Searching crystals that contain silver for a chosen bulk modulus

Using PET-OMat-S in UPET 0.3.1, we search 12 crystals that contain silver for one with a bulk modulus of 222 GPa, allowing a deviation of 5 GPa. Candidates are calculated one at a time. From earlier calculations, the candidates have the following values of formation energy.

| candidate | formation energy (eV/atom) |
|---|---|
| CuAgAu2Sn2 (Immm) | -0.10 |
| CoAgSn (I4/mmm) | 0.20 |
| NiAg2Sn (P4/nmm) | -0.03 |
| CoAg2SiTe4 (I-4) | -0.03 |
| CoAgSn2 (P-3m1) | -0.01 |
| Ag2PSe (R-3m) | 0.21 |
| Co2Ni2Ag (R-3m) | 0.22 |
| Ag2PdSn (P3m1) | -0.06 |
| GaInAg2Te4 (Ama2) | -0.25 |
| Tl2CuAgSn4P8 (C2) | 0.01 |
| AlInAg2Se4 (P2_1) | -0.45 |
| NiAgIr2 (P4/mmm) | 0.41 |

The choice of candidate is guided by earlier results for crystals that contain silver, in which a higher formation energy mostly came with a higher bulk modulus.

First, we calculate AlInAg2Se4. The result is 41 GPa.

Too low. The next choice is NiAgIr2, with a higher formation energy of 0.41 eV/atom, and it yields 221 GPa.

The search ends here, as this crystal matches what we were looking for.